Which of 11 crystals of three elements has a minimum direct gap of 3.3 eV, within 0.2 eV? Candidates are calculated one at a time with G0W0@PBE in VASP 6.6.1. Geometries were relaxed with PBEsol in a preceding step.

Known mean atomic mass for all candidates:

| candidate | structure | mean atomic mass (u) |
|---|---|---|
| CaCN2 | R-3m | 20.03 |
| LiScS2 | R-3m | 29.00 |
| Zr3HfO8 | P-4m2 | 48.35 |
| ScNbO4 | P2/c | 33.64 |
| Al3GaSb4 | P-43m | 79.71 |
| KAsF6 | R-3m | 28.50 |
| Si5PbC6 | P31m | 34.97 |
| LiAuF6 | R-3 | 39.74 |
| HfPdPb | half-Heusler | 164.04 |
| Si2PbC3 | P3m1 | 49.90 |
| Ca2PI | P3m1 | 59.51 |

Within crystals of three elements, candidates with a higher mean atomic mass have mostly shown a smaller minimum direct gap in earlier results, which directs the selection.

Run 1: LiScS2, giving 4.2 eV. Since the value is too high, the next candidate is LiAuF6, whose mean atomic mass is higher (39.74 u). Result: 5.5 eV. The step to LiAuF6 led away from the target, which shows that mean atomic mass is only a rough guide. The search proceeds. Since the value is too high, the next candidate is Al3GaSb4, whose mean atomic mass is higher (79.71 u). Result: 1.3 eV. The linear estimate from the last two results is a mean atomic mass of about 60.68 u. The closest candidate left is Ca2PI, at 59.51 u, which gives 3.4 eV. The crystal therefore meets the target 3.3 eV, which completes the search.